A target mean nearest-neighbour distance among crystals of the Cu3Au type

The target is a mean nearest-neighbour distance of 2.94 Å, within 0.03 Å. The candidates are 13 crystals of the Cu3Au type. Each is calculated in turn with HSE06 in VASP.

The table below lists the known mean atomic mass of each candidate.

```
candidate  mean atomic mass (u)
Au3Rh                    173.45
Ni3Sn                     73.70
CaPb3                    165.42
Ag3Hg                    131.05
Zn3Sn                     78.71
HfPd3                    124.44
BaPb3                    189.73
CdAg3                    109.00
YPb3                     177.63
InAg3                    109.61
TiAl3                     32.20
AlPt3                    153.06
SrPb3                    177.30
```

Among crystals of the Cu3Au type, a higher mean atomic mass mostly goes with a larger mean nearest-neighbour distance. Earlier results show this. We use it to pick the next candidate.

We start with CaPb3. The result is 3.48 Å. The value is too high. We choose Ni3Sn, whose mean atomic mass is lower, at 73.70 u. It returns 2.61 Å. The last two results define a straight line. It reaches the target at a mean atomic mass of roughly 108.49 u. The nearest candidate left is CdAg3, at 109.00 u, which gives 2.96 Å. This matches the target of 2.94 Å. The crystal sought is found after three runs.